### Finding the biaxial strain in the (010) plane that gives MnSiN2 (Pna2_1) the wanted minimum direct gap

For MnSiN2 (Pna2_1), I searched for the biaxial strain in the (010) plane that gives a minimum direct gap of 3.100 eV, within 0.007 eV. The runs used LAK in VASP 6.6.1. The structures were not relaxed with the method used here. That step was done with r2SCAN. The runs are limited to -1, -0.5, 0, +0.5 and +1 %.

Starting at +1 %, I got 3.132 eV. My first run sat at the very end of the available settings. Its value came out too high. So the search can only move in one direction. I ran 0 % next. The result is 3.069 eV. From the last two runs, a linear estimate gives about +0.49 %. The closest available choice is +0.5 %. The result there is 3.100 eV. That is close enough to the target of 3.100 eV, and I stopped there.